**Screening crystals that contain mercury for a chosen effective hole mass**

Among 11 crystals that contain mercury, we look for an effective hole mass of 0.820 mₑ within 0.040 mₑ. Candidates are run one after another, with PBE+D3(BJ) in GPAW.

For each candidate, the band gap is known from earlier calculations:

```json
[
  {"candidate": "HgPb2I6", "structure": "P3m1", "band gap (eV)": 1.310},
  {"candidate": "CdHgCl4", "structure": "C2/m", "band gap (eV)": 2.404},
  {"candidate": "Zn2HgTe3", "structure": "P6_3mc", "band gap (eV)": 0.348},
  {"candidate": "ZnHgS2", "structure": "P3m1", "band gap (eV)": 0.496},
  {"candidate": "CdHgBr4", "structure": "C2/m", "band gap (eV)": 1.871},
  {"candidate": "MgHgBr4", "structure": "P-4m2", "band gap (eV)": 2.059},
  {"candidate": "HgO", "structure": "P3_121", "band gap (eV)": 1.201},
  {"candidate": "Hg2PbSeS2", "structure": "I-4m2", "band gap (eV)": 0.558},
  {"candidate": "ZnCdHgS3", "structure": "P3m1", "band gap (eV)": 0.565},
  {"candidate": "HgI2", "structure": "P4_2/nmc", "band gap (eV)": 1.125},
  {"candidate": "HgO", "structure": "Pnma", "band gap (eV)": 1.139}
]
```

For crystals that contain mercury, those with a larger band gap mostly have a larger effective hole mass. We use this to choose the next candidate.

We start with ZnHgS2, which gives 0.218 mₑ.

Below target. HgO (P3_121) has a larger band gap, 1.201 eV, and gives 1.677 mₑ.

Fitting a straight line to the last two results points to about 0.787 eV in band gap. Among those left, ZnCdHgS3 is nearest with 0.565 eV. Its result is 0.233 mₑ.

The value is below the target. We move to a larger band gap and try HgO (Pnma) (1.139 eV), which gives 1.264 mₑ.

A straight line through the last two results puts the target at a band gap of about 0.892 eV. Of the remaining crystals, HgI2 comes nearest (1.125 eV). It gives 0.443 mₑ.

The search ends without a match. The results so far and the search rule point to a band gap between 1.125 eV and 1.139 eV. No untried candidate lies in that range. The closest result was for HgI2, at 0.443 mₑ.